Crystals that contain scandium: looking for a chosen mean nearest-neighbour distance

Among 12 crystals that contain scandium I want to find one with a mean nearest-neighbour distance of 3.0035 Å, within 0.0400 Å. The mean nearest-neighbour distance is computed with PBEsol in VASP 6.6.1 for one candidate after another.

What I have to start with is the mean atomic mass of each candidate, listed below.

| candidate | structure | mean atomic mass (u) |
|---|---|---|
| ScBN2 | P4/mmm | 20.9 |
| ScPb3Se4 | Pm-3m | 122.8 |
| Sc3AlFe2O9 | Cmmm | 27.8 |
| Sc2ZnGeO6 | I4/m | 32.4 |
| NaScZr2O6 | Pmm2 | 34.6 |
| Sc2AgGeN4 | P-6m2 | 40.8 |
| Y2ScGaN4 | P4mm | 43.6 |
| ScGaSb2 | R-3m | 89.5 |
| ScPt3 | Cu3Au type | 157.5 |
| ScMnCoMo | P4mm | 63.7 |
| LuYSc2Ta4O16 | C2 | 55.6 |
| Sc3AlInN5 | P2/m | 34.7 |

Earlier results for crystals that contain scandium show that those with a higher mean atomic mass mostly have a larger mean nearest-neighbour distance. I use this to guide my choice. Starting with ScGaSb2, I get 2.8781 Å. Too low, then. I move to ScPb3Se4, whose mean atomic mass is higher at 122.8 u, and get 2.9842 Å. The result lies within the tolerance of the target, which makes this the crystal I wanted.